At which share of Br replaced by I does the volume per atom of Cs2LiSbBr6 (Amm2) come to 38.938 Å³? The tolerance is 0.400 Å³. Runs are done with PET-OMat-S in UPET 0.3.1. Calculations can be done for 0, 16.7, 66.7, 83.3 and 100 % and for no other settings.

Starting point: 66.7 %. Result: 45.370 Å³. The value lies above the target. A second run at 100 % should show the direction. It gives 46.907 Å³. The value moved away from the target. 16.7 %, on the other side, gives 41.211 Å³. The change was in the right direction. A further step to 0 % gives 38.967 Å³. This is within the tolerance. The search ends here.